Among 10 sheets that contain sulfur, I look for one whose minimum direct gap is 1.0 eV within 0.1 eV. Each candidate gets its own PBE+D3 calculation in SIESTA. For each candidate, the mean nearest-neighbour distance from earlier calculations is:

| candidate | form | mean nearest-neighbour distance (Å) |
|---|---|---|
| SiS2 | single layer | 2.1628 |
| GaS | 2 layers | 2.3673 |
| In2S3 | single layer | 2.6087 |
| Sn4Se3S5 | 2 layers | 2.6557 |
| Sb2S3 | 3 layers | 2.7461 |
| Sb4SeS5 | 2 layers | 2.7469 |
| Ga2In2Se3S | single layer | 2.5579 |
| GaInS2 | single layer | 2.4707 |
| LaBiS2O | 2 layers | 2.5442 |
| Bi2S3 | parallel, S over S | 2.8150 |

For sheets that contain sulfur, earlier results link a larger mean nearest-neighbour distance to a lower value of minimum direct gap in most cases. I pick candidates with this in mind. I start with Sb2S3, which gives 0.4 eV. Too low, so I move to a smaller mean nearest-neighbour distance and pick Sn4Se3S5 (2.6557 Å). The result is 1.0 eV. The result lies within the tolerance, so this crystal is the one sought.